Finding a target electron affinity among films that contain aluminium

Which of 10 films that contain aluminium has an electron affinity of 2.0 eV, within 0.1 eV? The electron affinity is calculated with r2SCAN in GPAW, one candidate at a time. The crystal structures had been relaxed with PBE before these calculations. For each candidate, the band gap is known from earlier work. The table collects these results.

```
candidate,crystal structure,film,band gap (eV)
CsAlBr4(100),Pnma,12.6 Å,5.08
AlCuTe2(110),I-42d,10.8 Å,1.17
Al2GaAs3(100),Imm2,10.2 Å,1.14
AlN(11-20),wurtzite,9.4 Å,3.53
AlInAsP(11-20),R3m,12.4 Å,1.36
AlGaB2N4(11-20),P3m1,7.2 Å,2.43
Al2Ga2InAs5(010),Cm,6.2 Å,0.66
GaAlP2(11-20),R3m,3.9 Å,2.42
AlGa2N3(010),Imm2,4.8 Å,1.63
LiAlO2(11-20),R-3m,8.5 Å,4.20
```

In earlier results for films that contain aluminium, the band gap and the electron affinity mostly move in opposite directions. A larger band gap thus points to a smaller electron affinity. This guides the choice. For AlGaB2N4(11-20), the first candidate, the electron affinity is 2.8 eV. The result is too high. We turn to a larger band gap and choose AlN(11-20) (3.53 eV). It yields 2.5 eV. Too high. The next candidate should have a larger band gap. LiAlO2(11-20), at 4.20 eV, gives 2.0 eV. This is the crystal that was looked for. The search took three runs.